We run UPET 0.3.1 with PET-MAD-S 1.6 at several values of the strain along [100] under uniaxial stress until the volume per atom of SrTiO3 (Amm2) lies within 0.01 Å³ of 11.99 Å³. We restrict the calculations to the settings -0.8, 0, +0.8 and +1.6 %, since the setup admits no others.

We begin with a run at 0 %. It gives 11.94 Å³. So far the value is too low. We know that stretching a crystal usually gives it more volume. The next run therefore uses +0.8 % and returns 11.98 Å³. The value falls within the tolerance. We stop the search.